Crystals of space group P3m1 that contain selenium: selection by mean nearest-neighbour distance

The task is to find, among 10 crystals of space group P3m1 that contain selenium, one with a mean nearest-neighbour distance of 2.407 Å to within 0.009 Å. Candidates are calculated one by one with PBEsol in VASP 6.6.1.

The known mean atomic masses of the candidates are as follows.

```
candidate    mean atomic mass (u)
MgCd7Se2S6                     73
Cd4Hg2Se3S3                    99
Cd4Pb2SeS5                     92
Zn2Cd2TeSe3                    90
Zn5HgTeSe5                     87
Cu3TeSe2                       79
YAgSe2                         89
Cd2TeSe                       108
Cu2TeSe                        83
Zn6Se5S                        68
```

Within crystals of space group P3m1 that contain selenium, earlier work shows that a larger mean nearest-neighbour distance is mostly found together with a higher mean atomic mass, and candidates are chosen accordingly.

Starting with Cd4Hg2Se3S3, one obtains 2.569 Å.

The result exceeds the target. The next candidate is therefore Cu3TeSe2, whose mean atomic mass is lower at 79 u, and it yields 2.424 Å.

Linear estimation from the last two results points to a mean atomic mass near 77 u. MgCd7Se2S6, whose mean atomic mass is 73 u, is the closest left, and it gives 2.526 Å.

Contrary to the rule of thumb, MgCd7Se2S6 lies further from the target, which shows that the mean atomic mass is not all that counts. With the result above the target, Zn6Se5S follows, having a mean atomic mass of 68 u, which is lower. Its result is 2.409 Å.

The result falls within the tolerance of the target, so this is the crystal being sought.